The question is which of 10 crystals that contain tantalum has a formation energy of −0.4825 eV/atom, within 0.0300 eV/atom. I calculated the formation energy with PBE in GPAW 26.7.0, one candidate at a time.

For each candidate, the mean nearest-neighbour distance is already available from earlier calculations:

```
candidate	structure	mean nearest-neighbour distance (Å)
TaNbMo2As8	P1	2.603
TaNbAsP	Cm	2.558
TaFeNiPt	P4mm	2.617
TaNiSi2Ge2	F222	2.700
LaCeTa2Se2	P4mm	2.880
Mg2TaAlO6	P4/mmm	2.001
TaNbSe3	P2_1/m	2.585
TaNbGe2	P4/mmm	2.627
HfTaSi4	F222	2.599
Ta3Ge	Pm-3n	2.665
```

The earlier results for crystals that contain tantalum point to a trend: a larger mean nearest-neighbour distance mostly goes along with a higher formation energy. That's what guides the choice here. TaFeNiPt comes first, at −0.2276 eV/atom. That's too high, so next is a crystal with a smaller mean nearest-neighbour distance: TaNbAsP, at 2.558 Å. It gives −0.8059 eV/atom. From the last two results, a linear estimate gives a mean nearest-neighbour distance of about 2.591 Å. Of the remaining crystals, TaNbSe3 is nearest with 2.585 Å. Its result is −0.8140 eV/atom. TaNbSe3 went in the opposite direction to what the mean nearest-neighbour distance suggested, so the mean nearest-neighbour distance is only a rough guide. Since the result is below the target, I picked a crystal with a larger mean nearest-neighbour distance, TaNbMo2As8 with 2.603 Å, and got −0.3604 eV/atom. Too high. Moving to a smaller mean nearest-neighbour distance, the next candidate is HfTaSi4 (2.599 Å), which gives −0.4811 eV/atom. This one meets the target of −0.4825 eV/atom, so the search ends here after five runs.